**Searching crystals of space group Pnnm for a chosen lattice thermal conductivity at 300 K**

The task is to find which of 9 crystals of space group Pnnm has a lattice thermal conductivity at 300 K of 31.2 W/(m K), to within 0.6 W/(m K). Calculations with PBEsol in VASP give the lattice thermal conductivity at 300 K of one candidate at a time. For each candidate, earlier calculations already provide the transverse speed of sound. The following table summarises these values.

```
candidate  transverse speed of sound (km/s)
OsP2                                   4.15
RuSe2                                  3.33
FeP2                                   5.59
OsSe2                                  3.05
RuP2                                   4.83
FeAs2                                  3.98
RuAs2                                  3.70
OsAs2                                  3.38
FeSe2                                  3.72
```

For crystals of space group Pnnm, earlier results link a higher transverse speed of sound to a higher lattice thermal conductivity at 300 K in most cases, and the search relies on this link.

The search starts with OsP2, whose lattice thermal conductivity at 300 K comes out at 44.0 W/(m K). Since the value is too high, the search moves to OsAs2, whose transverse speed of sound is lower at 3.38 km/s. Its result is 31.1 W/(m K). This crystal is the one the search looks for, so the search ends.